Finding the share of Ni replaced by Au at which MnNiGe (P6_3/mmc) reaches a target distance to the site's neighbours

At what share of Ni replaced by Au is the distance to the site's neighbours of MnNiGe (P6_3/mmc) 2.7075 Å, to within 0.0040 Å? We find out with PBE calculations in GPAW. Runs are possible only at 0, 8.33, 16.67 and 25 %.

The first run, at 25 %, gives 2.9047 Å. The first run uses the setting at one end of the range and gives a value that is too high. Only settings on one side remain, so 16.67 % comes next. It gives 2.7211 Å.

The direction is right, but the step is too short. At 0 %, the value becomes 2.5911 Å. The target lies between the results at 0 % and 16.67 %, so the next run uses 8.33 %, between the two. It gives 2.7101 Å. That is within the tolerance. The search ends after four runs.

This table collects the runs described above and keeps their original order.

| share replaced (%) | mean distance to neighbours (Å) |
|---|---|
| 25 | 2.9047 |
| 16.67 | 2.7211 |
| 0 | 2.5911 |
| 8.33 | 2.7101 |